For Cd4TeSe3 (Pmm2), the share of Se replaced by S that gives a lattice parameter c of 5.950 Å, within 0.010 Å, is sought with PBEsol calculations in GPAW. Available settings for runs: 0, 33.3, 66.7 and 100 %, and none in between.

Starting at 0 % gives 6.153 Å. The first run used the extreme setting and gave a value that is too high, so only settings on one side remain. The next is 33.3 %, which gives 6.085 Å. On a straight line through the last two points, the target lies at about 99 %. A run at the nearest setting, 100 %, gives 5.946 Å. The result lies within tolerance, and the search is complete after three runs.